The task is to find, among 17 films that contain oxygen, a crystal whose electron affinity is 5.119 eV within 0.200 eV. The calculations use PBEsol in VASP. They are done one candidate at a time. For each candidate, earlier calculations provide the band gap. These values are collected below.

```
candidate       crystal structure    film  band gap (eV)
Al3GaO6(11-20)                R-3   7.3 Å          3.025
GeO2(0001)                 P3_221   5.7 Å          2.087
KBrO3(11-20)                  R3m  14.8 Å          3.867
AlAsN2O(010)                   Cc  11.6 Å          2.179
In2O3(100)                   Pbcn  15.9 Å          0.954
CaMgO4(001)                P2_1/c   7.7 Å          2.989
Sc2O3(0001)                 P-3m1  16.6 Å          3.667
Al2In2S5O(100)                 C2   4.5 Å          0.712
TaInO4(010)                  P2/c  17.4 Å          3.141
CsCNO(001)                   Pnma  11.2 Å          4.458
LaY3O6(010)                    Cm   7.3 Å          2.760
Gd2SeO2(11-20)              P-3m1   5.8 Å          1.344
Mg2P2O7(110)                 C2/m   5.0 Å          4.589
MgZnCdO3(100)                Imm2  10.0 Å          0.943
HfSO(001)                   P2_13  11.3 Å          2.078
Ta2O5(110)                   Cmmm   7.3 Å          2.706
LiNbO3(11-20)                 R3c  10.3 Å          3.108
```

Earlier results on films that contain oxygen help here. Where the band gap is larger, the electron affinity is mostly smaller. The next candidate is chosen on this basis.

We start with Al3GaO6(11-20). The result is 4.304 eV. We are below the target. We pick a crystal with a smaller band gap. That is AlAsN2O(010), with 2.179 eV, and it gives 4.224 eV. The rule of thumb does not hold for AlAsN2O(010). Its result moved away from the target. Clearly, the band gap is not the only factor. We are below the target. We pick a crystal with a smaller band gap. That is Gd2SeO2(11-20), with 1.344 eV, and it gives 2.759 eV. This goes against the rule of thumb: Gd2SeO2(11-20) lies further from the target. The band gap alone does not decide the outcome. We go on. We are below the target. We pick a crystal with a smaller band gap. That is MgZnCdO3(100), with 0.943 eV, and it gives 4.639 eV. Below the target, so we move to a smaller band gap. Al2In2S5O(100) (0.712 eV) yields 5.105 eV. This is the crystal we were looking for. Its result matches the target, 5.119 eV.